Among 11 films that contain gold, we look for one whose work function comes to 5.860 eV, allowing 0.030 eV either way. We calculate the work function with r2SCAN in VASP, one crystal at a time. Earlier calculations give us the mean nearest-neighbour distance of every candidate. These values are collected in the following table.

```
candidate	crystal structure	film	mean nearest-neighbour distance (Å)
In4Au(110)	Ccce	5.6 Å	2.793
TlAuSe2(100)	I-4m2	9.2 Å	2.646
BeAu(001)	P2_13	9.3 Å	2.382
AuSn4(110)	Ccce	11.5 Å	2.809
InAuO2(10-10)	R-3m	5.7 Å	2.021
CaCdAu2(110)	Heusler	7.3 Å	2.933
Ga2Au(111)	antifluorite	7.0 Å	2.613
AuSn(110)	P4/mmm	9.7 Å	2.964
YAuSn(110)	half-Heusler	11.7 Å	2.856
In2Au(110)	antifluorite	11.6 Å	2.827
Al5Cu4Au(010)	Cm	4.1 Å	2.502
```

Earlier results for films that contain gold show that those with a larger mean nearest-neighbour distance mostly have a smaller work function. We can use this to guide our choice among the candidates.

First we take CaCdAu2(110), for which the work function is 3.571 eV. Since the value is too low, a crystal with a smaller mean nearest-neighbour distance is chosen next. This is InAuO2(10-10), with 2.021 Å, and it gives 5.875 eV. Because this result is within the tolerance, this crystal is the one we were looking for.